Question: at what pressure is the lattice parameter a of LiScFe2O4 (P4/mmm) equal to 3.7428 Å, within 0.0030 Å? Method: PBE calculations with VASP. Keep in mind that runs can be done at 0, 2, 4, 6 and 8 GPa and nowhere in between.

We start at 0 GPa and get 3.7594 Å.

The value is too high. Since pressure usually shortens the lattice parameters, the next setting to try is 2 GPa, which gives 3.7417 Å.

This meets the target within the tolerance, and the search ends.